Question: at what biaxial strain in the (10-10) plane does the in-plane stress of SiO2 (P6_222) reach 3.88 GPa, within 0.70 GPa? I answered this with BKS calculations in LAMMPS 22 Jul 2025. The setting can only take the values -3, -1.5, +1.5 and +3 %.

A first run at −3 % yields −6.99 GPa. The value so far is too low. Since more stretching needs more tensile stress, the next setting to try is −1.5 %, which gives −3.48 GPa.

A straight-line estimate through the last two runs gives about +1.6 %. Running the nearest setting, +1.5 %, yields 3.48 GPa. The target was 3.88 GPa, and this result is within the tolerance, which ends the search.